## Adjusting the pressure to reach a target extinction coefficient at 193 nm in LuYN2 (P-3m1)

At which pressure does the extinction coefficient at 193 nm of LuYN2 (P-3m1) reach 0.985? We allow a tolerance of 0.007 and find the answer with r2SCAN calculations in VASP 6.6.1. Only the following settings are open to us for calculations: 0, 4, 8, 12 and 16 GPa. Any answer must come from one of these.

The search starts at 4 GPa, where the result is 1.030.

The value is above the target. With only one result, we do not yet know which direction lowers it, so we try 12 GPa next and get 0.946.

A straight line through the last two runs reaches the target at about 8.3 GPa. The nearest setting available is 8 GPa, and it gives 0.983.

This is close enough to the target of 0.985, so the search ends after three runs.